Finding the biaxial strain in the (100) plane that gives WMo3Se3S5 (Cm) a chosen density

For WMo3Se3S5 (Cm), the density should reach 6.51 g/cm³, give or take 0.01 g/cm³. The setting varied is the biaxial strain in the (100) plane, and each run uses PBE+D3(BJ) in the unnamed plane-wave code. Runs are available only at the following settings: 0, +0.8, +1.6 and +2.4 %.

The search starts at 0 %, which gives 6.60 g/cm³. The value so far is too high. Since stretching a crystal usually lowers its density, the next setting to try is +0.8 %, and it gives 6.51 g/cm³. That is within the tolerance of the target, so the search ends after two runs in total.